# Finding the biaxial strain in the (001) plane that gives PtS (P4_2/mmc) a target mean nearest-neighbour distance

I searched for the biaxial strain in the (001) plane at which the mean nearest-neighbour distance of PtS (P4_2/mmc) comes to 2.3116 Å, with a tolerance of 0.0009 Å, running PBEsol in VASP. The only settings I can do runs at are -2, -1, 0, +1 and +2 %.

I started at 0 % and got 2.3062 Å.

So far the value is too low. We know that stretching a crystal usually moves its atoms apart, so the next setting I tried was +2 %. It gave 2.3162 Å.

From a linear estimate on the last two runs, the target should be at about +1.1 %. I went with +1 %, the nearest option, and it gives 2.3110 Å.

This is close enough to 2.3116 Å, so no further runs were needed.